# Volume per atom of crystals that contain sodium: selection of a candidate

The question is which of 12 crystals that contain sodium has a volume per atom within 0.5 Å³ of 15.1 Å³. MACE-MPA-0 calculations in MACE are done for one candidate at a time. The mean atomic mass of each candidate is already known and is listed below.

| candidate | structure | mean atomic mass (u) |
|---|---|---|
| Na2ZrAlBO6 | R3m | 24.6 |
| Na5In3O4 | Cm | 43.6 |
| Na2BeSiO4 | Pc | 18.4 |
| NaBiS2 | I4_1/amd | 74.0 |
| NaLiSn4O6 | P-3m1 | 50.1 |
| Na2TaNbO6 | C2 | 41.6 |
| Na2SO4 | Fddd | 20.3 |
| KNaS | Pnma | 31.4 |
| NaMg | Pmmn | 23.6 |
| Na2CdSiO4 | C222_1 | 31.3 |
| Na2MgSiO4 | Pc | 20.3 |
| Na2NiO2 | Immm | 27.3 |

For crystals that contain sodium, earlier results indicate that the volume per atom is mostly larger when the mean atomic mass is higher. This rule guided the next choice.

The first candidate is Na2ZrAlBO6, with a volume per atom of 13.0 Å³.

Since the value is too low, the next candidate should have a higher mean atomic mass. Na2CdSiO4 (31.3 u) is chosen and gives 14.8 Å³.

The result matches the target of 15.1 Å³, so this is the crystal sought. The search took two runs.